In this example we ask which of 10 crystals that contain tin has a density of states near the Fermi level of 0.46 states/eV per atom, within 0.02 states/eV per atom. The density of states near the Fermi level is calculated for one candidate at a time, using optB88-vdW in CP2K.

For each candidate, the mean nearest-neighbour distance is known from earlier calculations and is shown below.

| candidate | structure | mean nearest-neighbour distance (Å) |
|---|---|---|
| MoSnTeSe3 | P3m1 | 2.7884 |
| Si3Sn2C5 | R3m | 1.8846 |
| PtSnTe4 | P-3m1 | 2.9096 |
| AgAuPd2Sn | P3m1 | 2.7309 |
| TiSn2Se6 | C2/m | 2.6768 |
| Si3GeSn2C4 | R3m | 2.0337 |
| Sr2NbSnO6 | P4/mmm | 2.2116 |
| SnTeSe | P3m1 | 2.9714 |
| MoSnS4 | Cm | 2.4634 |
| TaGeSnC | Pmm2 | 2.2609 |

Within crystals that contain tin, earlier results show that the density of states near the Fermi level is mostly higher when the mean nearest-neighbour distance is larger. This observation guides the choice that follows. Our starting candidate is MoSnS4, whose density of states near the Fermi level is found to be 0.33 states/eV per atom. This is too low, so we next choose a crystal with a larger mean nearest-neighbour distance: AgAuPd2Sn, whose mean nearest-neighbour distance is 2.7309 Å. It gives 0.45 states/eV per atom. Since the value lies within the tolerance, this is the crystal we set out to find. In total the search required two runs.